Goal for GeSb (rock salt): find the biaxial strain in the (001) plane that gives a volume per atom of 24.210 Å³, to within 0.060 Å³. Runs are done in UPET 0.3.1 at the PET-OMAD-S level. The available settings are 0, +1, +2 and +3 %, and no others can be run.

At 0 % the result is 23.512 Å³. Current value too low. As stretching a crystal usually gives it more volume, +2 % is the setting to try now. It gives 24.237 Å³. Close enough to 24.210 Å³. Stopped after two runs.